# Finding the biaxial strain in the (0001) plane that gives CaAlSi (P-6m2) a target maximum zone-centre phonon frequency without LO shift

I look for the biaxial strain in the (0001) plane that gives CaAlSi (P-6m2) a maximum zone-centre phonon frequency without LO shift of 436.1 cm⁻¹, within 1.0 cm⁻¹. Method: PBE, run in Quantum ESPRESSO. Only 0, +0.5, +1 and +1.5 % can be computed, so I stay with those.

At +1 % the result is 426.5 cm⁻¹. Too low. One run does not show which way to go, so I try +1.5 %. It gives 416.8 cm⁻¹. From a straight line through the last two runs: about +0.51 %. Next run at +0.5 %, the closest I can use. Result: 436.4 cm⁻¹. That is within the tolerance, so I stop here.